Finding the biaxial strain in the (11-20) plane that gives Ir (hcp) a target maximum zone-centre phonon frequency without LO shift

Here I determine, with r2SCAN calculations in VASP, the biaxial strain in the (11-20) plane at which Ir (hcp) has a maximum zone-centre phonon frequency without LO shift of 185.0 cm⁻¹ within 2.0 cm⁻¹. I can give results for 0, +1.2, +2.4 and +3.6 % only, since these are the settings at which runs are possible.

My first run is at 0 % and yields 199.4 cm⁻¹.

At the extreme setting used first, the computed value is too high. The remaining settings lie on a single side, and +1.2 % is taken next. It gives 184.3 cm⁻¹.

With this, the search is done. The result is within the tolerance, and it took two runs.

Exactly 185.0 cm⁻¹ would correspond to about +1.14 %, interpolated between the runs.